Among 12 crystals of space group Pnma, the search looks for one with a formation energy of -3.627 eV/atom (within 0.100 eV/atom). Each candidate is calculated separately with SevenNet-l3i5+D3(BJ) in SevenNet. The table below lists the volume per atom of each candidate, taken from earlier calculations.

```
candidate  volume per atom (Å³)
Sr3SiO                     25.2
BaH2                       18.1
YScO3                      12.3
CdSnO3                     12.5
Sb2S3                      23.4
ScBiO3                     13.0
GdScO3                     12.5
Sb2Se3                     26.4
HfPdSi                     15.8
Sb2Te3                     31.6
CaSnO3                     12.6
Rb2S                       34.7
```

The choice of candidates is guided by earlier results for crystals of space group Pnma. In these, a larger volume per atom has mostly come with a higher formation energy. CdSnO3 is calculated first, with a result of -1.502 eV/atom. That is above the target. The next candidate therefore has a smaller volume per atom: YScO3, at 12.3 Å³, which gives -3.632 eV/atom. With this result the search is complete. It took two runs in total.